At which biaxial strain in the (001) plane does the in-plane stress of AgAuPt2 (P2/m) reach 2.3 GPa, within 0.5 GPa? To answer this, we ran PBEsol calculations in VASP 6.6.1. Keep in mind that results exist only at -1.5, -0.75, +0.75 and +1.5 %.

We start at -1.5 %, which gives -6.0 GPa. The value so far is too low. Since more stretching needs more tensile stress, the next setting to try is -0.75 %, which gives -2.8 GPa. Going by a straight line through the last two runs, the target should be at about +0.45 %. Running at the nearest setting, +0.75 %, gives 2.5 GPa. It is within the tolerance, so the search is done after three runs.